**Finding the biaxial strain in the (111) plane that gives SrO (rock salt) a chosen in-plane stress**

The task is to find the biaxial strain in the (111) plane at which the in-plane stress of SrO (rock salt) reaches -1.848 GPa, within 0.200 GPa. We answer this with PBEsol calculations in Quantum ESPRESSO 7.5. Calculations are available only at the following settings: -1, -0.5, +0.5 and +1 %.

Our first setting is -0.5 %. The result is -0.929 GPa. The current value is too high. Since more stretching needs more tensile stress, the next setting has to lie on the side that corrects this, which is -1 %. It gives -1.899 GPa. The run at -1 % gives -1.899 GPa and so meets the target of -1.848 GPa. In total we needed two runs.